Which pressure gives AlB2N3 (Cm) the minimum direct gap we want?

For AlB2N3 (Cm), which pressure gives a minimum direct gap of 3.16 eV, within 0.01 eV? I find out by running LDA calculations in CP2K. You can choose among 0, 3, 6 and 12 GPa, since these are the settings at which runs can be done.

My first run, at 0 GPa, gives 3.41 eV. My first run already used a setting at one end of the range, and its value came out too high. That leaves only settings on one side, so I try 3 GPa next. It gives 3.35 eV.

A straight line through the last two runs reaches the target at about 12.5 GPa. The nearest setting available is 12 GPa, and it gives 3.16 eV. Close enough: the search finishes here, after three runs in total.